This section identifies a crystal among 14 films that contain manganese whose net spin moment per atom equals 0.4 μB within 0.1 μB. Each candidate is calculated in turn with PBEsol in the unnamed code.

Earlier calculations provide the density of states near the Fermi level of each candidate, listed in the following table.

```
candidate	crystal structure	film	DOS within 0.2 eV of the Fermi level (states/eV per atom)
Mn2Fe3(001)	–	13 Å, Mn at the surface	1.14
HfMnGe(10-10)	P-62m	5.7 Å	0.92
MnPdGe(10-10)	–	10 Å, Pd at the surface	0.46
MnFeP2(010)	Pmn2_1	15.5 Å	0.75
Mn2IrGe(110)	F-43m	6.2 Å	1.05
MnW(010)	Cmm2	4.2 Å	1.30
MnAlInCo(110)	–	8 Å, In at the surface	0.81
MnSe2(001)	Pa-3	8.7 Å	0.62
Th5Mn4Pd6Si10(100)	–	10 Å, Mn at the surface	0.76
MnGa2Ni4Re(100)	–	8 Å, Re at the surface	1.02
MnP(100)	Pnma	7.7 Å	0.86
MnNi3(311)	Cu3Au type	6.3 Å	1.33
MnCoNiPt(110)	Pmm2	6.4 Å	1.14
Mn4Fe9Pd2(001)	–	13 Å, Pd at the surface	1.16
```

Among films that contain manganese, earlier results indicate that the density of states near the Fermi level and the net spin moment per atom mostly rise together, with a higher density of states near the Fermi level pointing to a larger net spin moment per atom. This guides the search.

1. The first candidate is MnP(100), whose net spin moment per atom comes out at 0.8 μB.
2. To bring the value down, we move to MnFeP2(010), which has a lower density of states near the Fermi level (0.75 states/eV per atom). Its result is 0.4 μB.

This makes it the crystal sought, and the search stops here.